## Screening crystals that contain zirconium for a target density of states near the Fermi level

Among 13 crystals that contain zirconium, we search for one with a density of states near the Fermi level of 0.25 states/eV per atom within 0.02 states/eV per atom, calculating each candidate separately with r2SCAN in GPAW 26.7.0. The crystal structures used here had previously been relaxed with PBEsol. Already available for each candidate is its mean atomic mass, as listed here.

```
candidate	structure	mean atomic mass (u)
ZrCu	P4/nmm	77.39
Zr6SiSnB	P-6	78.33
Zr2Cd	I4/mmm	98.29
ZrSi2	Fddd	49.13
Zr2Zn	I4/mmm	82.61
Li2ZrMoO4	P-6m2	33.13
ZrN	NiAs type	52.62
Zr3PtSi4	Pm	72.64
ZrNb3C2	Cm	65.66
ZrHf	WC type	134.86
ZrNbV2Si4	Pmm2	49.79
ZrTiN2	P-6m2	41.78
ZrN	rock salt	52.62
```

Since earlier results for crystals that contain zirconium show that a higher mean atomic mass mostly comes with a higher density of states near the Fermi level, the mean atomic mass serves as a guide.

The first candidate is ZrHf, whose density of states near the Fermi level comes out as 0.74 states/eV per atom. To bring the result down, the search picks a crystal with a lower mean atomic mass: Zr3PtSi4 (72.64 u). It gives 0.47 states/eV per atom. Too high, then. Next is ZrTiN2, whose mean atomic mass of 41.78 u is lower, and it yields 0.27 states/eV per atom. With this crystal the search ends after three runs.